At what biaxial strain in the (100) plane does the mean nearest-neighbour distance of Ni2PdPtSi4 (Pm) reach 2.3460 Å, within 0.0010 Å? Calculations with PBEsol in VASP answer the question. The calculations could be run only at -1.2, 0, +1.2 and +2.4 %.

The search begins at 0 %, which gives 2.3310 Å. The value stands too low at this point. Because stretching a crystal usually moves its atoms apart, the right move is clear. The search goes to +1.2 %. There it finds 2.3385 Å. By a linear estimate, the target lies near +2.4 %. The next run uses the closest setting, +2.4 %. It returns 2.3458 Å. It lies within the tolerance of the target. No further run is needed.